## Finding the pressure that sets the volume per atom of LiTi3O4 (Cmmm)

The target is a volume per atom of 8.559 Å³ for LiTi3O4 (Cmmm), within 0.030 Å³. The setting to vary is the pressure. Each run uses PBE in the unnamed plane-wave code. We can run the calculation at 0, 5, 10, 15 and 20 GPa only.

The first run is at 0 GPa. It gives 9.264 Å³. The current value is too high. Physics tells us that pressure lowers the volume per atom. This points to 5 GPa, which gives 9.037 Å³.

The last two runs give a straight line. It reaches the target at about 15.5 GPa. We run at 15 GPa, the nearest setting, and get 8.657 Å³. The last step went the right way, but not far enough. The next run is at 20 GPa, further on. It gives 8.496 Å³. The results for 15 GPa and 20 GPa bracket 8.559 Å³. Both miss the tolerance. We report 20 GPa as the closest, with 8.496 Å³. A straight line through the two results gives about 18.0 GPa for the target.